It is asked at which thickness of a film with (11-20) faces the minimum direct gap of NaBiS2 (R-3m) reaches 1.9 eV, within 0.1 eV. The question is answered by calculations with PBEsol in GPAW 26.7.0. The settings open to calculation are restricted to 4, 8, 12 and 16.1 Å.

A value of 1.6 eV results from the first run, at 12 Å. This value is too low. Since a single run does not show in which direction to proceed, a second run is made at 16.1 Å. It gives 1.5 eV. Since the last step led away from the target, the direction is reversed and the run is made at 8 Å. The result is 1.9 eV. Since this falls within the tolerance, the search is complete, three runs having been made.

The runs described above are listed in the table below in the order in which they were carried out.

| thickness (Å) | minimum direct gap (eV) |
|---|---|
| 12 | 1.6 |
| 16.1 | 1.5 |
| 8 | 1.9 |